We now use tblite and GFN1-xTB to find out at what biaxial strain in its plane the mean nearest-neighbour distance of ZrPtSe2S2 (single layer) comes to 2.5082 Å, allowing a tolerance of 0.0008 Å. Runs are possible at 0, +0.8, +1.6 and +3.2 %, and at no other settings in between or beyond these.

We begin at 0 %, which gives 2.5037 Å. With the value currently too low, we can use the fact that stretching a crystal usually moves its atoms apart. This points us to +0.8 %, which gives 2.5080 Å. This is near enough to 2.5082 Å, so we stop after two runs.